## Which of the crystals of space group P4/nmm has the maximum atomic spin moment we want

Among 13 crystals of space group P4/nmm, is there one whose maximum atomic spin moment comes to 1.76 μB, within 0.09 μB? The maximum atomic spin moment of each candidate is worked out in turn, using PBE in GPAW.

The table that follows sets out the mean nearest-neighbour distance for each candidate, taken from earlier calculations.

```
candidate  mean nearest-neighbour distance (Å)
Fe2P                                     2.212
MnGaGe                                   2.530
NaMnP                                    2.506
TaMnP                                    2.428
MnAgAs                                   2.547
LaMnSi                                   2.630
KMnP                                     2.616
Mn2As                                    2.441
NaMnAs                                   2.714
PdRuGe                                   2.479
YMnAs2                                   2.652
CsMnBi                                   3.182
FeS                                      2.196
```

Earlier results for crystals of space group P4/nmm show that those with a larger mean nearest-neighbour distance mostly have a larger maximum atomic spin moment as well, which helps to guide the choice. Beginning with LaMnSi, we obtain a maximum atomic spin moment of 1.92 μB. That is too high, so the next candidate should have a smaller mean nearest-neighbour distance: KMnP, with 2.616 Å. It gives 1.71 μB. That settles it: this is the crystal that meets the target of 1.76 μB.